### Finding the biaxial strain in the (0001) plane that gives Ti3CN2 (P-3m1) the wanted volume per atom

I want to know at which biaxial strain in the (0001) plane the volume per atom of Ti3CN2 (P-3m1) comes to 9.66 Å³, within 0.02 Å³. To find out, I run MACE-MPA-0 calculations in MACE. The settings at which I am able to carry out runs are -0.8, 0, +0.8 and +1.6 %.

The first run, at 0 %, gives 9.75 Å³. My result is too high at this point. Since stretching a crystal usually gives it more volume, the next setting should be -0.8 %. It gives 9.65 Å³. With this I have reached 9.66 Å³ within the tolerance, after two runs in all. To hit 9.66 Å³ exactly, interpolation between the runs points to about -0.720 %.